# A search through crystals that contain thorium for a wanted value of formation energy

The task is to find, among 11 crystals that contain thorium, one whose formation energy is −3.06 eV/atom to within 0.05 eV/atom. Each candidate is calculated in turn with r2SCAN+D3(BJ)-ATM in the unnamed plane-wave code. The table below lists the volume per atom for each candidate, taken from earlier calculations.

| candidate | structure | volume per atom (Å³) |
|---|---|---|
| ThP | CsCl type | 22.24 |
| Th2In | I4/mcm | 30.41 |
| ThGeO4 | I4_1/a | 12.70 |
| Th2Al | I4/mcm | 27.84 |
| ThGaSi | I-4m2 | 21.16 |
| ThBi | CsCl type | 30.16 |
| ThAs | CsCl type | 24.03 |
| ThLuAl6 | P-6m2 | 19.76 |
| ThSb | CsCl type | 28.48 |
| Th2Ag | I4/mcm | 27.65 |
| Th2Tl | I4/mcm | 30.85 |

For crystals that contain thorium, earlier results suggest that the formation energy tends to be higher when the volume per atom is larger. We let this guide the search.

Our first choice is ThGaSi, which gives −0.67 eV/atom. The result is above the target. The next candidate should have a smaller volume per atom, so we take ThGeO4 (12.70 Å³) and obtain −3.05 eV/atom. Since this crystal meets the target, the search is finished after two runs.